Goal: among 12 films with (100) faces, find one whose ionisation energy is 4.656 eV within 0.100 eV. Calculations use r2SCAN in GPAW, one crystal at a time.

Earlier calculations provide the following values of band gap for the candidates.

| candidate | crystal structure | film | band gap (eV) |
|---|---|---|---|
| Ge(100) | P4_32_12 | 8.9 Å, H-capped | 1.4 |
| ZrHfO4(100) | Cmmm | 10.2 Å | 3.0 |
| BaCdAsF(100) | P4/nmm | 8.8 Å | 1.3 |
| SnPbTeSe(100) | P4/nmm | 8.8 Å | 0.8 |
| Si3Sn(100) | P2/m | 17.1 Å, H-capped | 0.5 |
| Cu2GeS3(100) | Imm2 | 9.4 Å | 0.4 |
| Pb4Te3S(100) | C2/m | 21.8 Å | 1.0 |
| GeO2(100) | rutile | 6.6 Å | 3.0 |
| B3P2N(100) | Imm2 | 6.0 Å | 1.2 |
| BaClF(100) | P4/nmm | 10.9 Å | 5.6 |
| NaSbO3(100) | Pnma | 5.5 Å | 1.9 |
| Ag3PS4(100) | Pmn2_1 | 11.3 Å | 2.1 |

In films with (100) faces, a higher ionisation energy mostly goes with a larger band gap, according to earlier results. This guides the search.

The first candidate is GeO2(100). Its ionisation energy comes out as 8.882 eV. The value is above the target. We move to a smaller band gap and try Si3Sn(100) (0.5 eV), which gives 4.453 eV. This is too low, so we pick a crystal with a larger band gap: SnPbTeSe(100), at 0.8 eV. It gives 4.526 eV. The value is below the target. We move to a larger band gap and try Pb4Te3S(100) (1.0 eV), which gives 5.231 eV. No crystal was found. The wanted band gap should fall between 0.8 eV and 1.0 eV, going by the results and the rule behind the search. None of the remaining candidates falls there. SnPbTeSe(100) came closest, with 4.526 eV. The target was 4.656 eV.